# Search over biaxial strain in the (001) plane for a target mean nearest-neighbour distance in GaInAsP (Cm)

Calculations with PBE in VASP 6.6.1 were run to find the biaxial strain in the (001) plane that brings the mean nearest-neighbour distance of GaInAsP (Cm) to 2.4765 Å, within 0.0030 Å. For this search, the permitted settings are -3, -1.5, 0, +1.5 and +3 % and no others.

Starting at 0 %, the calculation yields 2.4704 Å. Because stretching a crystal usually moves its atoms apart, a value that is too low calls for a move toward +1.5 %. The run there gives 2.4838 Å. No setting reaches the target. The results for the neighbouring settings 0 % and +1.5 % lie on either side of 2.4765 Å, but neither is within the tolerance. Closest is 0 %, at 2.4704 Å. A straight line between the two results crosses 2.4765 Å at about +0.7 %.